### Tuning the volume per atom of Ni3PtGe4 (Pm) by strain along [010] under uniaxial stress

This section determines the strain along [010] under uniaxial stress at which the volume per atom of Ni3PtGe4 (Pm) reaches 14.29 Å³, within 0.01 Å³, using r2SCAN calculations in VASP 6.6.1. Runs can be carried out at 0, +1.5, +3 and +4.5 %, and at no other setting.

A first calculation at +1.5 % yields 14.17 Å³. It is known that stretching a crystal usually gives it more volume. As the result so far is too low, the search moves to +4.5 %, where the value is 14.29 Å³. With the result inside the tolerance, the search is complete after two runs.